Here the question is which crystal among 8 crystals of space group R3m reaches a longitudinal speed of sound of 4.030 km/s, within 0.060 km/s. We calculate the longitudinal speed of sound candidate by candidate with PET-OMat-S in UPET 0.3.1.

Before starting, we gather the mean nearest-neighbour distance of each candidate from earlier calculations in the following table.

\begin{tabular}{lr}
\hline
candidate & mean nearest-neighbour distance (Å) \\
\hline
AlFe4Pd2Bi & 2.5413 \\
TaGeC2 & 2.0418 \\
Zn4CdS5 & 2.3732 \\
ZrTiWC2 & 2.1701 \\
Al2In5Sb2P5 & 2.5345 \\
In3B2As5 & 2.3508 \\
Al3Ga4As7 & 2.4854 \\
Hf2Ti2N3 & 2.1744 \\
\hline
\end{tabular}

Earlier results for crystals of space group R3m show that those with a larger mean nearest-neighbour distance mostly have a lower longitudinal speed of sound, and we use this to guide the choice of candidates.

As a first candidate we take TaGeC2, which gives 5.633 km/s. Since we are above the target, the next candidate should have a larger mean nearest-neighbour distance. We choose Zn4CdS5, whose mean nearest-neighbour distance is 2.3732 Å, and get 4.992 km/s. The result lies above the target. Following the rule of thumb, we pick a crystal whose mean nearest-neighbour distance is larger, namely AlFe4Pd2Bi (2.5413 Å), and obtain 4.066 km/s. This crystal is therefore the one we were looking for, and the search ends here.